The task is to identify, from 9 films that contain oxygen, a crystal whose electron affinity equals 4.6 eV within 0.1 eV. I proceed candidate by candidate, calculating the electron affinity with PBE in CP2K. The geometries come from an earlier relaxation with PBEsol. From earlier calculations, the band gap of each candidate is already known. I list these values in the following table.

| candidate | crystal structure | film | band gap (eV) |
|---|---|---|---|
| ZnCdO2(11-20) | R3m | 8.4 Å | 0.801 |
| TaAlO4(100) | C2/m | 5.8 Å | 4.430 |
| TiO2(100) | Pbcn | 9.1 Å | 2.404 |
| NbCuO3(11-20) | R-3c | 7.7 Å | 0.944 |
| Y2Si2O7(110) | C2/m | 16.1 Å | 4.345 |
| ZrHfO4(100) | I-4m2 | 8.0 Å | 3.994 |
| ZrTiO4(100) | I-4m2 | 5.8 Å | 2.588 |
| MgZnCdO3(010) | Cm | 5.0 Å | 1.492 |
| InGaZnO4(11-20) | R3m | 8.3 Å | 1.413 |

To choose among the candidates, I rely on a trend seen in earlier results for films that contain oxygen: where the band gap is larger, the electron affinity is mostly smaller.

I began with ZrTiO4(100), for which the electron affinity comes out as 4.1 eV.

Since the value falls short of the target, the next candidate should have a smaller band gap. I chose MgZnCdO3(010) (1.492 eV) and obtained 4.0 eV.

The result for MgZnCdO3(010) does not follow the rule of thumb and lies further from the target. The band gap is therefore not the only factor, and I continue. As the value is too low, I went on to ZnCdO2(11-20), whose band gap of 0.801 eV is smaller. The calculation gives 4.9 eV.

From the last two results, a linear estimate gives a band gap of about 1.031 eV for the target. The candidate left with the closest band gap is NbCuO3(11-20) (0.944 eV), and it gives 4.7 eV.

This crystal is the one sought, and four runs were enough to find it.